Control of lattice parameter c in Os (hcp) by pressure

The task is to find the pressure at which Os (hcp) has a lattice parameter c of 4.321 Å, to within 0.001 Å. Calculations with PBE, run in GPAW, are used for this. For this question, the available settings are 0, 2, 4 and 6 GPa only.

We begin at 0 GPa, which yields 4.340 Å. The current value is too high, and pressure usually shortens the lattice parameters. Accordingly, 4 GPa is chosen next. It gives 4.327 Å. A straight line through the last two points puts the target near 5.8 GPa. We run at 6 GPa, the nearest available setting, and obtain 4.321 Å. Since this value is within the tolerance, no further run is needed. In total, the search took three runs.